The search covers 10 crystals that contain selenium for a mean nearest-neighbour distance of 2.484 Å ± 0.020 Å. Each candidate is calculated separately with PBE in VASP. Candidates and their mean atomic mass, known beforehand:

| candidate | structure | mean atomic mass (u) |
|---|---|---|
| Zn3TeSe2 | P-3m1 | 80 |
| ZnCd2TeSeS | Pmm2 | 88 |
| Mg2Zn3Se2S3 | R3m | 50 |
| CrSeO6 | Pmma | 28 |
| Zn4Hg4Te3SeS4 | P3m1 | 103 |
| ZnAlInSe4 | I-4 | 75 |
| Pb6Te5Se | C2/m | 163 |
| MgZnCd3Te4Se | C222 | 102 |
| ZnCdPb3Se5 | Cm | 119 |
| Tl5AgSe3 | P-62m | 152 |

Earlier results for crystals that contain selenium mostly pair a higher mean atomic mass with a larger mean nearest-neighbour distance. The next candidate is chosen on that basis.

First run: ZnCd2TeSeS, giving 2.583 Å. To bring the value down, Zn3TeSe2 (mean atomic mass 80 u, so lower) is tried: 2.712 Å. For Zn3TeSe2, the result departs from the target despite its mean atomic mass. The search goes on. Mg2Zn3Se2S3 follows, chosen for its lower mean atomic mass of 50 u. Result: 2.419 Å. To raise the value, ZnAlInSe4 (mean atomic mass 75 u, so higher) is tried: 2.471 Å. That meets the target within the tolerance. This crystal is the one sought, and the search ends here.